I searched for the strain along [001] under uniaxial stress at which the density of BaGe (Cmcm) is 5.17 g/cm³, give or take 0.01 g/cm³, using PBE in SIESTA 5.4.2. For the setting itself, the options are limited to -2, -1, 0, +1 and +2 %.

I started at 0 %, which gave 5.13 g/cm³.

With the current value too low, and given that stretching a crystal usually lowers its density, the sensible next step was −1 %. It produced 5.17 g/cm³. With that, the target of 5.17 g/cm³ is met within the tolerance, and the search is done.